### Finding a crystal with a chosen Young's modulus among crystals of space group P-43m that contain arsenic

For a set of 11 crystals of space group P-43m that contain arsenic, the task is to find one with a Young's modulus of 73 GPa, within 2 GPa. Candidates are calculated one by one with PET-MAD-S 1.6 in UPET 0.3.1.

The table below lists the volume per atom of every candidate, taken from earlier calculations.

| candidate | volume per atom (Å³) |
|---|---|
| Ga4AsP3 | 20.85 |
| Zn3As2P4 | 19.88 |
| Al3InAs4 | 24.19 |
| Ga4Sb3As | 27.31 |
| In4As3P | 27.72 |
| Ga4AsN3 | 13.86 |
| In4Sb3As | 33.23 |
| Al4As3P | 22.32 |
| GaAl3As4 | 22.90 |
| Al4AsP3 | 21.09 |
| GaIn3As4 | 26.95 |

The next candidate was chosen using a trend from earlier results for crystals of space group P-43m that contain arsenic: a larger volume per atom mostly goes with a lower Young's modulus. Al4AsP3 is calculated first, with a result of 113 GPa. Since the value is too high, the next candidate is GaIn3As4, with a larger volume per atom of 26.95 Å³. Its result is 74 GPa. This crystal is therefore the one the search was looking for.